Here we search 11 films with (100) faces that contain nitrogen for an electron affinity of 4.819 eV. The tolerance is 0.070 eV. We calculate one candidate after the other with PBEsol in GPAW. The geometry of each crystal was relaxed earlier, using PBE.

First, the band gap of every candidate. Earlier calculations give these values:

```
candidate       crystal structure                     film  band gap (eV)
GaIn2N3(100)               Cmc2_1                   15.6 Å            0.4
ScAlInN3(100)                   –  10 Å, Sc at the surface            1.4
SrSnN2(100)                P4/nmm                    8.0 Å            0.2
GaAlN2(100)                Pmn2_1                    9.5 Å            2.3
AlInSbN3(100)                   –  10 Å, Sb at the surface            1.8
Y2Si3N4O3(100)            P-42_1m                    7.6 Å            1.4
GaInN2(100)                Pmn2_1                    5.1 Å            0.5
AlIn2N3(100)                    –  10 Å, In at the surface            0.8
ZnGeN2(100)                Pna2_1                    8.3 Å            1.1
LiNO2(100)                   Imm2                    9.9 Å            2.6
AlGaInN3(100)                   –  10 Å, Ga at the surface            1.0
```

We can lean on earlier results for films with (100) faces that contain nitrogen. In those, crystals with a larger band gap mostly had a smaller electron affinity. The choice follows this trend. First candidate: LiNO2(100). Its electron affinity is 3.575 eV. Too low. The next candidate should have a smaller band gap. We choose Y2Si3N4O3(100), whose band gap is 1.4 eV, and get 2.970 eV. The rule of thumb fails for Y2Si3N4O3(100). Its result is further from the target. Other things matter besides the band gap. We go on. We are below the target. So we look for a smaller band gap. GaIn2N3(100), at 0.4 eV, gives 4.859 eV. That is close enough to 4.819 eV. This crystal is the one we wanted.